Tuning the band gap of AlGa2In3N6 (Cm) by varying the strain along [001] under uniaxial stress

We look for the strain along [001] under uniaxial stress that brings the band gap of AlGa2In3N6 (Cm) to 0.519 eV, with a tolerance of 0.004 eV, using PBE calculations in VASP. Calculations can only be run at the following settings: -1, -0.5, 0, +0.5 and +1 %.

We start at 0 %, which gives 0.560 eV. The value is too high. A second run, at +0.5 %, is needed to see which direction helps, and it gives 0.541 eV.

From a straight line through the two most recent points, the target lies near +1.08 %. At +1 %, the nearest available setting, the result is 0.519 eV. The target of 0.519 eV is met within the tolerance, and the search ends here.